BN (wurtzite): determination of the strain along [0001] under uniaxial stress required for a specified minimum direct gap

We require the strain along [0001] under uniaxial stress that brings the minimum direct gap of BN (wurtzite) to 7.67 eV (tolerance 0.05 eV). Runs were made with VASP at the PBEsol+D3(BJ) level. Runs are limited to 0, +1.2, +2.4 and +3.6 %, and no intermediate settings are available.

A first calculation at +3.6 % yields 7.21 eV. The first result, taken at the end of the range, falls short of the target. That leaves settings on one side only, and +1.2 % is tried next, giving 8.15 eV. A straight line through the last two runs reaches the target at about +2.4 %. The nearest available setting is +2.4 %, which gives 7.68 eV. That is close enough to the target, and the search stops at this point.

All calculations referred to above are set out below in the order performed.

```
strain (%)  minimum direct gap (eV)
3.6                            7.21
1.2                            8.15
2.4                            7.68
```